Screening crystals that contain silicon for a wanted mean nearest-neighbour distance

Which of these 11 crystals that contain silicon has a mean nearest-neighbour distance of 2.5265 Å, to within 0.0200 Å? We work through them one at a time with PET-MAD-S 1.6 in UPET 0.3.1.

For every candidate we already know the mean atomic mass. It is listed below.

```
candidate,structure,mean atomic mass (u)
TiTaSi2,Pm,71.2
ZrSiSe,P4/nmm,66.1
ZrWSi4,C2/m,64.6
Si11C5,Pm,23.1
ZrTiTa4Si12,P2,66.7
Ni6Si2B,P-62m,46.6
TiAgPdSi,F-43m,72.6
Ta3Si5Ge,C2,84.0
Ag6SiSb,Pmm2,99.6
TiSiGe,P2_1/c,49.5
Si7C,I-42m,26.1
```

Earlier results tell us that for crystals that contain silicon, the mean nearest-neighbour distance is mostly larger when the mean atomic mass is higher. That guides the choice here.

First up is Ag6SiSb, with a result of 2.8453 Å. Too high. The next candidate is TiAgPdSi, with a lower mean atomic mass of 72.6 u, and it gives 2.6935 Å. A straight line through the last two results puts the target at a mean atomic mass of about 42.9 u. Of the candidates left, Ni6Si2B comes nearest (46.6 u), and it gives 2.2146 Å. A linear estimate from the last two results points to a mean atomic mass of about 63.5 u. The closest remaining candidate is ZrWSi4, at 64.6 u. It gives 2.6278 Å. Above target, so we go to TiSiGe, whose mean atomic mass is lower at 49.5 u. Result: 2.5360 Å. That is close enough to 2.5265 Å, and this crystal is the one we were after.